One at a time, 14 crystals that contain fluorine are calculated with PBE in VASP until one has a volume per atom of 12.79 Å³, within 0.40 Å³. The table lists the mean atomic mass of each candidate, which is already known.

| candidate | structure | mean atomic mass (u) |
|---|---|---|
| TaF4 | F-43m | 51.4 |
| YF | R-3m | 54.0 |
| Ni3F | I4/mmm | 48.8 |
| MoF2 | R3m | 44.6 |
| MnF2 | P6/mmm | 31.0 |
| NaF | zinc blende | 21.0 |
| Be3F2 | P6/mmm | 13.0 |
| WS2F | P6/mmm | 66.7 |
| Lu3NbF | Pm-3m | 127.4 |
| HfF2 | I4/mmm | 72.2 |
| W2C5F | P4/mmm | 55.8 |
| WBr4F2 | I4/mmm | 77.4 |
| ErAlF2 | P4/mmm | 58.1 |
| YGaF | P-6m2 | 59.2 |

In earlier results for crystals that contain fluorine, the volume per atom was mostly larger where the mean atomic mass was higher. This rule, limited to crystals that contain fluorine, informs the selection.

The search starts with YGaF, whose volume per atom comes out at 19.34 Å³.

Above the target, so the search moves to a lower mean atomic mass. MnF2, with 31.0 u, gives 11.13 Å³.

A straight line through the two latest results meets the target at a mean atomic mass of about 36.7 u. MoF2 (44.6 u) is the nearest still untried, and it gives 12.95 Å³.

This crystal is the one sought. The search is complete after three runs.